WC calculations in SIESTA, one candidate at a time, seek an elastic constant C33 of 658.66 GPa (within 20.00 GPa) among 13 crystals of two elements. Earlier calculations give the following values of mean nearest-neighbour distance for the candidates:

```
candidate	mean nearest-neighbour distance (Å)
HfO2 (rutile)	2.0790
GeSn (P-3m1)	2.6371
ZrN (WC type)	2.3108
Cd2Rh (P4/mmm)	2.7135
LuMg2 (P6_3/mmc)	3.2263
SrSi2 (CdI2 type)	2.6643
RuO2 (rutile)	1.9400
InP (wurtzite)	2.5603
VN (WC type)	2.0517
ZrO2 (P4_2/nmc)	2.0855
AlSb (wurtzite)	2.6778
Li3As (P6_3/mmc)	2.5561
AuSn (NiAs type)	2.8400
```

Earlier results for crystals of two elements show that a larger mean nearest-neighbour distance mostly goes with a lower elastic constant C33. This guides the choice among the candidates. VN comes first and gives 943.70 GPa. Too high, hence a larger mean nearest-neighbour distance. Li3As, at 2.5561 Å, gives 92.03 GPa. A linear estimate from the last two results places the target near a mean nearest-neighbour distance of 2.2205 Å. The closest remaining candidate is ZrN, at 2.3108 Å, giving 649.01 GPa. This crystal meets the target 658.66 GPa within the tolerance and ends the search after three runs.